Tuning the minimum direct gap of MgZrTiO5 (Cmc2_1) by pressure

We looked for the pressure at which the minimum direct gap of MgZrTiO5 (Cmc2_1) comes to 3.401 eV, allowing a tolerance of 0.005 eV. Each run used optB88-vdW in CP2K. Structures were relaxed with r2SCAN first, and the properties were then calculated on those fixed structures with a different method. Calculations are available only at the following settings: 0, 2, 4 and 8 GPa.

Starting from 4 GPa, the first result is 3.448 eV. The result lies above the target. To learn which way to move, a second run was made at 8 GPa, and it gives 3.493 eV. A straight line through the last two runs reaches the target at about −0.2 GPa. The nearest available setting is 0 GPa, which gives 3.399 eV. That is close enough to the target of 3.401 eV, and the search ends.